Adjusting biaxial strain in the (001) plane to reach a set density for ZnGa4CdO8 (F-43m)

This report covers a search for the biaxial strain in the (001) plane that gives ZnGa4CdO8 (F-43m) a density of 6.53 g/cm³ within 0.01 g/cm³, based on PBEsol calculations in VASP. Only -4.5, -3, -1.5 and 0 % are available as settings for the runs.

Run 1 at −1.5 %: 6.38 g/cm³. Status: the value is too low. It is known that stretching a crystal usually lowers its density. Setting −3 % lies on the side this indicates, and its result is 6.45 g/cm³. A straight line through the last two runs reaches the target at about −4.7 %. The nearest available setting, −4.5 %, gives 6.53 g/cm³. That meets the target of 6.53 g/cm³ within the set tolerance, so no further runs are needed.